To find the biaxial strain in the (001) plane for which the in-plane stress of Li2FeCoP2 (P-4m2) equals 1.09 GPa within 0.20 GPa, we run a series of PBE calculations in GPAW. Runs are only possible at the following settings: -1, -0.5, +0.5 and +1 %.

The first run, at -1 %, gives -2.48 GPa.

So far the value is too low. Since more stretching needs more tensile stress, the next run moves to the side that this points to, with -0.5 %, and gives -1.22 GPa.

A linear estimate through the two most recent results points to about +0.42 %. At +0.5 %, the nearest setting available, we get 1.16 GPa.

The result falls within the tolerance, which completes the search in three runs.